Finding the isotropic strain that gives CdGeAs2 (chalcopyrite) the wanted volume per atom

The goal is a volume per atom of 23.5 Å³, within 0.1 Å³, for CdGeAs2 (chalcopyrite). The setting to adjust is the isotropic strain, and each run uses LDA in the unnamed code. Runs can only be set up at the following settings: -3, -2.25, -1.5, -0.75 and 0 %.

At 0 %, the first run gives 24.2 Å³. So far the result is too high, and it is known that a stretched lattice has more volume per atom. The search therefore continues with -0.75 % and obtains 23.7 Å³.

That moved in the right direction, though not far enough. Going further, to -2.25 %, gives 22.6 Å³. With the target between the values at -2.25 % and -0.75 %, a run at -1.5 %, which lies between them, gives 23.1 Å³. Between the neighbouring settings -1.5 % and -0.75 %, the results bracket 23.5 Å³, yet both miss the tolerance. Of the two, -0.75 % comes closest with 23.7 Å³. Interpolating linearly, the target would be reached near -1.00 %.

The table below lists every run described above, in the order in which they were made.

```json
[
  {"strain (%)": 0, "volume per atom (Å³)": 24.2},
  {"strain (%)": -0.75, "volume per atom (Å³)": 23.7},
  {"strain (%)": -2.25, "volume per atom (Å³)": 22.6},
  {"strain (%)": -1.5, "volume per atom (Å³)": 23.1}
]
```